ZrTi3O8 (Cm): the biaxial strain in the (100) plane is sought at which the volume per atom equals 12.88 Å³ within 0.03 Å³. Runs use PBE in VASP. Runs are available only at -3, -2, -1 and 0 %.

The search begins at 0 %, with a result of 12.93 Å³. Current result: too high. Because stretching a crystal usually gives it more volume, the search moves to −1 %. Result: 12.80 Å³. No setting meets the tolerance. The target 12.88 Å³ lies between the results of the neighbouring settings −1 % and 0 %, but neither is close enough. The closest is 0 %, at 12.93 Å³. Linear interpolation between the two reaches the target at about −0.4 %.